From a set of 10 films with (100) faces, a crystal with an electron affinity of 3.15 eV, within 0.07 eV, is to be found. For this, r2SCAN calculations in VASP are carried out on one candidate after another. Values of the band gap from earlier calculations are available for all candidates and are collected below.

```
candidate       crystal structure             film  band gap (eV)
ZrSO(100)                  P4/nmm            9.0 Å          1.943
Cd2Sn3O8(100)                C2/m           10.6 Å          2.244
CdAg2SiS4(100)              I-42m            5.5 Å          2.792
SiSn(100)                    Imm2  8.4 Å, H-capped          1.322
In3Sb2As(100)               I-4m2            9.0 Å          0.871
In2O3(100)                   C2/m           11.6 Å          1.242
Si2Ge3Sn(100)              Pmn2_1  4.0 Å, H-capped          2.281
CaLaAlO4(100)                I4mm            3.7 Å          3.596
AlIn2As3(100)               I-4m2            6.3 Å          0.615
SiGe5(100)                  I-4m2  8.0 Å, H-capped          1.429
```

Among films with (100) faces, earlier results indicate that a larger band gap mostly goes with a smaller electron affinity. The search uses this as a guide.

The first crystal taken up is SiSn(100), and its electron affinity is found to be 3.35 eV.

Since the value exceeds the target, the next candidate should have a larger band gap. The calculation for SiGe5(100), whose band gap is 1.429 eV, gives 3.16 eV.

The crystal thus meets the target of 3.15 eV, and the search concludes.